Target formation energy of MoTe2 (P6_3/mmc): scan over share of Te replaced by Se

The task was to find the share of Te replaced by Se at which the formation energy of MoTe2 (P6_3/mmc) reached -0.418 eV/atom, within 0.020 eV/atom. This was answered with calculations using rev-vdW-DF2 in Quantum ESPRESSO 7.5. Runs were limited to 0, 25, 50, 75 and 100 %, and the answer was sought among these settings only.

Starting at 75 %, the calculation returned -0.545 eV/atom. The value was below the target. Since a single run gave no direction, we tried 100 % next, which gave -0.683 eV/atom. A linear estimate from the last two runs put the target at about 52 %, so we ran at 50 %, the closest setting available. It gave -0.428 eV/atom. At 50 %, the value of -0.428 eV/atom met the target of -0.418 eV/atom. In total, three runs were needed.